The goal is to find, among 12 crystals of three elements, one with a mean nearest-neighbour distance of 2.8004 Å to within 0.0400 Å. We compute the mean nearest-neighbour distance candidate by candidate, using LDA in CP2K 2026.2.

For every candidate, we already know the mean atomic mass, listed here:

| candidate | mean atomic mass (u) |
|---|---|
| Si2SnC3 (I-4m2) | 35 |
| NaYBi6 (P4/mmm) | 171 |
| Zn4SO3 (P-43m) | 43 |
| FeNiB2 (Pmc2_1) | 34 |
| Al3InP4 (P-4m2) | 40 |
| Cr3GaN (Pm-3m) | 48 |
| Ga5InN6 (Cm) | 46 |
| HgPbS2 (P3m1) | 118 |
| TiVC2 (P4/mmm) | 31 |
| AlAgO2 (P6_3/mmc) | 42 |
| CrAlF5 (Immm) | 25 |
| MoGeO4 (Cmmm) | 39 |

So for crystals of three elements, earlier results say the mean atomic mass and the mean nearest-neighbour distance mostly rise together. A higher mean atomic mass tends to mean a larger mean nearest-neighbour distance, and we pick on that basis.

Our first calculation is for Zn4SO3, which comes to 2.0159 Å. This undershoots. The search turns to HgPbS2, whose mean atomic mass is higher at 118 u. The result is 2.5785 Å. The result lies below the target. The next candidate therefore has a higher mean atomic mass, namely NaYBi6 at 171 u, and gives 3.3806 Å. Between 118 u and 171 u: that's the mean atomic mass the wanted crystal should have, judging by the results and the rule we followed. Unfortunately, none of the untried candidates has a mean atomic mass in that interval, so there's nothing left to pick. Of the three runs we made, the one that got nearest was for HgPbS2, at 2.5785 Å.